The task is to find the shear strain between [001] and [110] that brings the phonon-limited electron mobility at 300 K of AlAs (zinc blende) to 467.75 cm²/(V s), within 2.00 cm²/(V s). Calculations with r2SCAN in VASP answer it. The mobility also draws on other calculations: HSE06 bands from VASP, and GGA electron–phonon couplings from Quantum ESPRESSO. We restrict the search to 0, +1.2, +2.4 and +3.6 %, since the setup allows runs at these settings only.

We begin with a run at 0 %, which gives 476.91 cm²/(V s). At the outermost setting the first run gives a value that is too high. The remaining candidates all lie on one side, and the next run, with +2.4 %, gives 456.67 cm²/(V s). The last two runs define a straight line that meets the target at roughly +1.1 %. We take +1.2 %, the nearest available setting, and obtain 468.81 cm²/(V s). This is within the tolerance, so the search ends.